Screening crystals that contain lead for a target minimum direct gap

Calculations with WC in FLEUR MaX-R8.1 are used to identify which of 12 crystals that contain lead has a minimum direct gap of 1.102 eV, within 0.080 eV. The candidates are treated one at a time. Prior to these calculations, all structures were relaxed with PBEsol. Prior to the search, the mean atomic mass of each candidate is known. These values are given below.

\begin{tabular}{lr}
\hline
candidate & mean atomic mass (u) \\
\hline
CdPb3Te4 (R-3m) & 155.55 \\
Pb2TeSe (P-4m2) & 155.24 \\
CdPbSeS (R3m) & 107.66 \\
Sr2HfPbO6 (Fm-3m) & 65.69 \\
Pb6Te3Se2S (C2/m) & 151.33 \\
TiPbTeO2 (P4mm) & 82.93 \\
Si3PbC4 (P3m1) & 42.44 \\
BaPb2S3 (P-3m1) & 107.98 \\
SrPb3Se2S2 (R-3m) & 116.41 \\
PbTiO3 (R3m) & 60.61 \\
PbSb2O6 (P-31m) & 60.75 \\
Pb2TeS (R-3m) & 143.51 \\
\hline
\end{tabular}

For crystals that contain lead, earlier results indicate that the minimum direct gap is mostly smaller where the mean atomic mass is higher. The choice of the next candidate follows this. For CdPb3Te4, the first candidate, the calculated minimum direct gap is 0.659 eV. With the value too low, Pb2TeS is chosen next for its lower mean atomic mass of 143.51 u. Its result is 0.413 eV. The value obtained for Pb2TeS departs from the target rather than approaching it. This shows that the mean atomic mass is not the only relevant factor, and further candidates are considered. As the value falls short of the target, the next candidate is chosen with a lower mean atomic mass. This is CdPbSeS (107.66 u), which yields 1.522 eV. A straight line through the last two results puts the target at a mean atomic mass of about 121.24 u. SrPb3Se2S2 comes nearest among those left, at 116.41 u. It gives 0.682 eV. A straight line through the last two results puts the target at a mean atomic mass of about 112.03 u. Of those left, BaPb2S3 comes nearest (107.98 u), and it gives 1.086 eV. The result matches the target of 1.102 eV, so this is the crystal that was looked for.